Formation energy as the selection criterion among crystals that contain gallium

Which of 16 crystals that contain gallium has a formation energy of -0.6832 eV/atom, within 0.0800 eV/atom? To answer this, r2SCAN calculations in VASP were run for one candidate at a time. Values of volume per atom for all candidates were available from earlier calculations and are tabulated below.

| candidate | structure | volume per atom (Å³) |
|---|---|---|
| BaGaAu4 | P6/mmm | 23.4 |
| Al3Ga2BN6 | P31m | 9.8 |
| AlGa7Sb4As4 | P3m1 | 25.9 |
| GaIn3 | Cmmm | 24.3 |
| GaCd2CuS4 | I-42m | 21.9 |
| ZnGa2In2CdO8 | Pm | 12.3 |
| GaAgTe2 | I-42d | 30.7 |
| ZnGa4As4S | R3m | 22.2 |
| Sc2GaInN4 | C2/m | 11.3 |
| GaIn2Sb3 | Pm | 33.1 |
| GaCuSn2O6 | R3 | 11.4 |
| GaIn5Sb3As3 | Cm | 30.7 |
| YAl2Ga3N6 | P-4m2 | 12.0 |
| GaRu3 | I4/mmm | 13.7 |
| LuGaO3 | C2/m | 12.1 |
| Ga2Pb | CdI2 type | 23.6 |

Earlier data on crystals that contain gallium linked a larger volume per atom with a higher formation energy in most cases. This relation, limited to crystals that contain gallium, directed the search.

For Ga2Pb, the first candidate, the result was 0.1506 eV/atom. Since the value exceeded the target, ZnGa2In2CdO8 was chosen for its smaller volume per atom of 12.3 Å³. Its result was -1.8249 eV/atom. Below target, so the search moved to a larger volume per atom: BaGaAu4 (23.4 Å³) gave -0.4034 eV/atom. A straight line through the two latest results set the target near a volume per atom of 21.2 Å³, so GaCd2CuS4, at 21.9 Å³, was calculated next. It gave -0.7333 eV/atom. With this result inside the tolerance, the crystal was identified and no further candidates were examined. The search used four runs.